Finding the strain along [0001] under uniaxial stress at which GaInSbP (R3m) reaches a target mean nearest-neighbour distance

Which strain along [0001] under uniaxial stress gives GaInSbP (R3m) a mean nearest-neighbour distance of 2.4971 Å, within 0.0009 Å? Runs with revPBE+D3 in GPAW 26.7.0 are carried out until this is settled. The setup permits calculations at -1.6, -0.8, 0, +0.8 and +1.6 %, and no other values can be chosen.

The first run, at 0 %, gives 2.5046 Å. Because the current value is too high and stretching a crystal usually moves its atoms apart, the setting is moved accordingly. The run at -0.8 % gives 2.4998 Å.

A linear estimate from the last two runs places the target near -1.25 %. We therefore run at -1.6 %, the closest setting available, and obtain 2.4954 Å. The settings -1.6 % and -0.8 % are neighbours, and the target of 2.4971 Å lies between their results, but neither result is within the tolerance. The closer of the two is -1.6 %, with 2.4954 Å. A straight line between the two results reaches the target at about -1.29 %.